Which of 9 films that contain cadmium has a surface energy of 0.823 J/m², within 0.010 J/m², is settled here by calculating the candidates one after another with Stillinger-Weber in LAMMPS.

Values of the mean nearest-neighbour distance, known from earlier calculations, are collected below for all candidates.

| candidate | crystal structure | film | mean nearest-neighbour distance (Å) |
|---|---|---|---|
| CdHg2S3(11-20) | P3m1 | 8.3 Å | 2.531 |
| ZnCdTe2(11-20) | R3m | 9.0 Å | 2.681 |
| Cd3Hg2SeS4(11-20) | R3m | 8.5 Å | 2.536 |
| Cd2TeSe(100) | Pmn2_1 | 8.9 Å | 2.668 |
| Cd2Hg2Te3Se(11-20) | R3m | 11.6 Å | 2.731 |
| ZnCd2Hg3Te3S3(010) | Cm | 19.5 Å | 2.533 |
| ZnCd2SeS2(010) | Imm2 | 8.3 Å | 2.470 |
| ZnCdSe2(11-20) | R3m | 10.3 Å | 2.494 |
| ZnCdHg4Se6(010) | Cm | 12.8 Å | 2.557 |

The choice of the next candidate draws on earlier results for films that contain cadmium: there, a larger mean nearest-neighbour distance mostly accompanies a lower surface energy.

First, Cd3Hg2SeS4(11-20) is calculated, giving a surface energy of 0.781 J/m².

The result is too low, so the next candidate should have a smaller mean nearest-neighbour distance: ZnCdSe2(11-20), at 2.494 Å, which gives 0.828 J/m².

The tolerance is satisfied, which identifies this crystal as the one the search was looking for.